Among 11 crystals that contain arsenic, we seek one with a transverse speed of sound of 3.637 km/s within 0.100 km/s. The transverse speed of sound is calculated for one candidate at a time with HSE06 in VASP 6.6.1. The following table gives the volume per atom of the candidates, taken from previous calculations.

| candidate | structure | volume per atom (Å³) |
|---|---|---|
| NbRuAs | half-Heusler | 17.09 |
| B2AsP | P-4m2 | 12.51 |
| Cd2Si2SbAs3 | C2 | 25.39 |
| CdSiSbAs | I2_12_12_1 | 26.97 |
| MgSiAs2 | I-42d | 23.32 |
| Cd2Si2Sb3As | C2 | 28.52 |
| LiMgAs | half-Heusler | 19.46 |
| MgGeAsP | I2_12_12_1 | 23.22 |
| B2AsN | P-4m2 | 9.42 |
| CdSiAs2 | I-42d | 23.91 |
| MgGeSbAs | I2_12_12_1 | 27.77 |

The choice of the next candidate is informed by earlier results for crystals that contain arsenic, in which the transverse speed of sound tends to be lower where the volume per atom is larger.

The first candidate is MgGeAsP, with a calculated transverse speed of sound of 3.002 km/s.

The result being too low, the search proceeds to LiMgAs, whose volume per atom of 19.46 Å³ is smaller. It returns 3.637 km/s.

This crystal is therefore the one sought, and the search ends after two runs.